Finding the strain along [11-20] under uniaxial stress that gives Pt4Si3Ge3 (P-6m2) a chosen volume per atom

Calculations with PET-OMAD-S in UPET determine the strain along [11-20] under uniaxial stress that brings the volume per atom of Pt4Si3Ge3 (P-6m2) to 16.741 Å³ within 0.005 Å³. The available settings are limited to 0, +1, +2 and +3 %.

First run at +3 % gives 16.767 Å³. The value so far is too high. Since stretching a crystal usually gives it more volume, the next setting is +1 %, which gives 16.706 Å³. The last two runs, joined by a straight line, put the target near +2.1 %. At +2 %, the closest setting available: 16.738 Å³. The search is complete after three runs, as this result lies within tolerance.